This section records a search among 10 crystals of space group P31m that contain tellurium for one with a lattice parameter a of 7.069 Å, with a tolerance of 0.020 Å. Candidates are calculated one after another with PBE+D3(BJ) using VASP.

The table below gives the known mean atomic mass of each candidate.

| candidate | mean atomic mass (u) |
|---|---|
| Ga6In6Te5SeS6 | 84 |
| Hf3Te2SeS3 | 107 |
| Ga6In6TeSe9S2 | 84 |
| Ga3In9Te5Se6S | 99 |
| Cd2AsPTe6 | 110 |
| Ga3In9Te2Se9S | 93 |
| Ga3In9TeSe9S2 | 89 |
| Al4Te2SeS | 59 |
| Al4TeSe2S | 53 |
| Cd2BiPTe6 | 123 |

Previous work on crystals of space group P31m that contain tellurium shows that a higher mean atomic mass usually goes with a larger lattice parameter a. Within crystals of space group P31m that contain tellurium, this serves as a guide when choosing which candidate to calculate.

The first calculation, for Ga6In6Te5SeS6, yields 6.804 Å.

This is too low, so the next candidate has a higher mean atomic mass: Hf3Te2SeS3, with 107 u. It gives 6.431 Å.

This goes against the rule of thumb: Hf3Te2SeS3 lies further from the target, showing that mean atomic mass is not the whole story. The search goes on. Since the result falls short of the target, Cd2BiPTe6 is chosen next for its higher mean atomic mass of 123 u. Its value is 7.064 Å.

The search therefore ends here, after three runs, with this crystal as the answer.